The pressure of Ta (bcc) depends on the biaxial strain in the plane normal to [001]. The aim is a value of -3.0 GPa, within 0.3 GPa. The runs use r2SCAN in the unnamed plane-wave code. Calculations are available only at -1.24, -0.63, +0.61, +1.32, +2.14 and +3.03 %.

The starting point is -1.24 %. There the value is 2.3 GPa. A result that is too high calls for a change of setting. The change is chosen because stretching a crystal lowers the pressure in it. +0.61 % is taken next. It yields -0.9 GPa. A linear estimate gives about +1.82 %. The run is made at +2.14 %, as close as the settings allow. The result is -3.1 GPa. This value is close enough to the target. The search is complete.